The question here is which thickness of a film with (11-20) faces gives AgBr (wurtzite) a mean nearest-neighbour distance of 2.5859 Å, within 0.0020 Å. It is answered by a series of PBEsol calculations in the unnamed plane-wave code. Calculations are available only at the settings 4.4, 8.7, 13.1 and 17.4 Å.

A first calculation at 13.1 Å gives a value of 2.6015 Å.

A second point is needed, as the value is too high but one run cannot show which way to go. At 8.7 Å, the result is 2.5871 Å.

Since this value is within the tolerance of the target value, no further runs are needed.